Calculations with PBEsol, performed in CP2K, are used to find the share of O replaced by S at which CaO (rock salt) has a mean nearest-neighbour distance of 2.84 Å, allowing a deviation of 0.02 Å. Calculations are available only at the settings 0, 25, 50, 75 and 100 %.

A first calculation at 0 % gives a value of 2.40 Å.

The result of the first run, made at an end of the range, is too low. Only settings on one side are left, and 50 % comes next, giving 2.66 Å.

The last two results, joined by a straight line, point to about 85 %. Since the nearest available setting is 75 %, the next run is made there. It gives 2.76 Å.

A linear estimate from the last two results places the target near 95 %. The closest setting that can be used is 100 %, and it yields 2.84 Å.

This meets the target of 2.84 Å within the tolerance, and the search concludes after four runs.

The table below lists all runs described above, in the order in which they were carried out.

\begin{tabular}{lr}
\hline
share replaced (\%) & mean nearest-neighbour distance (Å) \\
\hline
0 & 2.40 \\
50 & 2.66 \\
75 & 2.76 \\
100 & 2.84 \\
\hline
\end{tabular}